Which biaxial strain in the (100) plane brings the density of states near the Fermi level of Co2RhRu (C2/m) to 1.58 states/eV per atom? We accept results within 0.01 states/eV per atom. Each run is done with GPAW 26.7.0 at the PBE level. Runs can be done at -1, 0, +1 and +2 % and nowhere else. Any answer has to come from one of these settings.

At 0 %, the first calculation gives 1.52 states/eV per atom. This is too low. One run does not show which way to go, so we try -1 % next. It gives 1.49 states/eV per atom. A straight line through the last two runs reaches the target at about +2.0 %. The nearest available setting is +2 %, which gives 1.57 states/eV per atom. That is within the tolerance of the target. The search ends here.